# Memo: pressure needed to reach a target density for Cd4CuAs3 (P-6m2)

This memo reports a search for the pressure at which Cd4CuAs3 (P-6m2) has a density of 7.351 g/cm³, to within 0.040 g/cm³. All runs use PBEsol in VASP 6.6.1. Runs are available only at 0, 1.5, 3 and 6 GPa.

A first calculation at 6 GPa returns 7.895 g/cm³. So far the value is too high, and pressure raises the density. On that basis 3 GPa is next. Outcome: 7.545 g/cm³. On a linear estimate the target lies at about 1.3 GPa. Running at the nearest available setting, 1.5 GPa, yields 7.350 g/cm³. The result meets the target (7.351 g/cm³) within tolerance. Search complete.